A target volume per atom among crystals that contain tantalum

Calculations with PBEsol in the unnamed code are used to find which of 12 crystals that contain tantalum has a volume per atom of 10.4 Å³. Candidates are taken one by one, and a deviation of up to 0.2 Å³ is accepted.

The mean atomic mass is already known for every candidate:

| candidate | mean atomic mass (u) |
|---|---|
| TiTa2VC4 (P4/mmm) | 64 |
| Ta5WN6 (Cm) | 98 |
| YTaO4 (P4/nbm) | 56 |
| Zr2Ta2ReW (C2/m) | 152 |
| TaNb5Fe7 (R3m) | 80 |
| TaNbBi2O10 (Pm) | 61 |
| TiTaNbC3 (I4mm) | 60 |
| Ta2Mo2CN (I-4m2) | 97 |
| Ta3Si (P4_2/n) | 143 |
| Ta4W5 (P-3m1) | 183 |
| ScTaO4 (P-4m2) | 48 |
| Ba2HfTaO6 (Fm-3m) | 73 |

For crystals that contain tantalum, earlier results show that the volume per atom is mostly larger where the mean atomic mass is higher. This helps in choosing which candidate to try.

TaNbBi2O10 is calculated first. The result is 15.0 Å³. The result is above the target. A crystal with a lower mean atomic mass is next, ScTaO4 at 48 u, and it gives 10.4 Å³. That matches the target of 10.4 Å³, so this is the crystal sought. The search stops here.